This section reports on a search for the biaxial strain in the (110) plane at which Bi2SeO2 (I4/mmm) attains a density of 9.32 g/cm³, with a tolerance of 0.02 g/cm³. All runs use SevenNet-0 in SevenNet. It should be noted that results can be obtained only at -0.8, 0, +0.8 and +1.6 %.

The initial run was made at +0.8 % and produced 9.11 g/cm³. It is established that stretching a crystal usually lowers its density. Given that the value so far is too low, the next setting to examine is 0 %, and its result is 9.20 g/cm³. On a straight-line estimate through the last two results, the target lies at about −1.07 %. The next run was therefore made at −0.8 %, the nearest possible setting, and gave 9.31 g/cm³. The tolerance is met, and the search is accordingly closed.